This search asks which thickness of a film with (110) faces gives CdS (zinc blende) a band gap of 1.437 eV, within 0.010 eV. The calculations are done with PBEsol in Quantum ESPRESSO 7.5. Runs can be done at 6.2, 8.3, 10.3 and 12.4 Å, but not at any setting in between or beyond.

We start at 6.2 Å and get 1.724 eV.

The value from the first run, taken at one end of the settings, is too high. Settings on one side are all that is left to try. Next comes 10.3 Å, giving 1.517 eV.

That moved in the right direction without getting there, so we go on to 12.4 Å and get 1.440 eV.

This lies within the tolerance, and we stop here after three runs.

All runs from this study are collected in the following table, from first to last.

| thickness (Å) | band gap (eV) |
|---|---|
| 6.2 | 1.724 |
| 10.3 | 1.517 |
| 12.4 | 1.440 |